### Crystals of space group Cm that contain oxygen: locating a crystal with a prescribed effective hole mass

From 10 crystals of space group Cm that contain oxygen, a crystal with an effective hole mass of 2.9 mₑ, within 0.1 mₑ, was sought. Each candidate was calculated individually with PBE in CP2K 2026.2. Prior to these calculations, the structures were relaxed with r2SCAN. Previously calculated values of the band gap for the candidates are summarised below.

| candidate | band gap (eV) |
|---|---|
| Mg2SiGeSn2O10 | 2.2 |
| Sc2HfGeO7 | 4.4 |
| NaLaZrHfO6 | 3.8 |
| ZrHf2TiO8 | 2.9 |
| ZrSi2Ge4SnO16 | 2.0 |
| Hf2Sn2S5O3 | 0.4 |
| MgZnCdO3 | 0.8 |
| Ti2SnPb3O9 | 2.2 |
| LaAl2Bi5O12 | 2.5 |
| Mg2Zn3CdO6 | 1.0 |

For crystals of space group Cm that contain oxygen, previous results indicated that a larger band gap was mostly accompanied by a larger effective hole mass. This trend was used to choose the next candidate. For Hf2Sn2S5O3, the first crystal calculated, the result was 0.9 mₑ. The next candidate, ZrHf2TiO8, was chosen for its larger band gap of 2.9 eV, because the previous value was too low. It gave 3.0 mₑ. This crystal was therefore the one sought, and the search ended.